### Finding the share of Te replaced by S for a set bulk modulus in Te (Pm-3m)

The search varies the share of Te replaced by S until the bulk modulus of Te (Pm-3m) matches 74.45 GPa within 1.00 GPa, using optB88-vdW in SIESTA. Only the settings 0, 37.5, 75 and 100 % are available for this search.

The first run, at 37.5 %, gives 59.17 GPa. The result lies below the target. A second run at 0 % shows the direction and gives 54.30 GPa. Reversing direction, the search tries 75 %, which yields 74.07 GPa. The value falls within the tolerance of the target, which ends the search.